Which of 14 crystals of space group Amm2 has a density of 7.14 g/cm³, within 0.30 g/cm³? We calculate the density for one candidate at a time, with PET-OMat-S in UPET 0.3.1. Each candidate comes with a known mean atomic mass, listed below.

```
candidate	mean atomic mass (u)
NbCo4Ir2W	112
In4As3N	87
AlGa7Pt4	108
Al2W2BiSb	125
Ag5RhMo2	104
CoCu	61
Cr3Fe3Ge2	59
K4Li2AsP	35
ZrNbZn2	79
MnFe2Co3P3	48
MnFeNi9Pt	70
Ti3Ga2Pd3B	68
ZrWSi2Ge2	79
Ti3SiN2	33
```

We draw on earlier results for crystals of space group Amm2. In these, a higher mean atomic mass mostly means a higher density. That steers the choice.

Ti3Ga2Pd3B goes first. It gives 7.75 g/cm³.

This is too high. So we pick a crystal with a lower mean atomic mass: CoCu, with 61 u. It gives 8.96 g/cm³.

Here the guide does not hold. CoCu moves away from the target, so the mean atomic mass is not the whole story. We go on. We need a lower value, so we move to a lower mean atomic mass. MnFe2Co3P3 has 48 u and gives 7.30 g/cm³.

Target met: MnFe2Co3P3 yields 7.30 g/cm³. This takes three runs.